Among 8 crystals that contain ruthenium, a crystal with a maximum instantaneous d-shell moment of 1.92 μB is sought, with a tolerance of 0.02 μB. Each candidate is calculated in turn, using PBEsol+DMFT in w2dynamics 1.1.5 on the bands of Quantum ESPRESSO 7.5. Structural relaxation preceded these calculations and was done with r2SCAN. The calculations assume a paramagnet at 600 K. Earlier calculations give the maximum lasting d-shell moment of every candidate. These values are collected in the table below.

\begin{tabular}{lr}
\hline
candidate & max. lasting moment of a d shell (μB) \\
\hline
Ta2Ru (I4/mmm) & 0.16 \\
VRu (CsCl type) & 0.45 \\
Ru2SiGe (P2\_1) & 0.05 \\
HfTaNbRu3 (P4mm) & 0.17 \\
AlGaRu2 (P4/mmm) & 0.15 \\
TaRuGe (P-6m2) & 0.04 \\
V7Ru (I4/mmm) & 0.34 \\
IrRu (WC type) & 0.11 \\
\hline
\end{tabular}

Among crystals that contain ruthenium, a larger maximum lasting d-shell moment mostly goes with a larger maximum instantaneous d-shell moment, as earlier results show. The search uses this to choose the next candidate.

Beginning with Ru2SiGe, the calculated maximum instantaneous d-shell moment is 1.45 μB. A result that is too low calls for a larger maximum lasting d-shell moment. The candidate V7Ru has 0.34 μB. It yields 1.91 μB. This value is within the tolerance. The search thus ends after two runs with this crystal.